### Finding the share of Mo replaced by W that gives Mo (bcc) the density of states near the Fermi level I want

Which share of Mo replaced by W brings the density of states near the Fermi level of Mo (bcc) to 0.543 states/eV per atom, within 0.008 states/eV per atom, can be answered with PW91 calculations in GPAW 26.7.0, and that is what was done here. Runs are only possible at 0, 25, 50, 75 and 100 %, so the answer has to come from one of those settings.

Starting at 75 %, the calculation yields 0.524 states/eV per atom. That is lower than wanted. To find out in which direction to move, a second run was done at 100 %, with the result 0.491 states/eV per atom.

From a straight line through the last two runs, the target should be met at around 61 %. The closest setting is 50 %, and it gives 0.543 states/eV per atom. That is within the tolerance of the target, so the search stops here.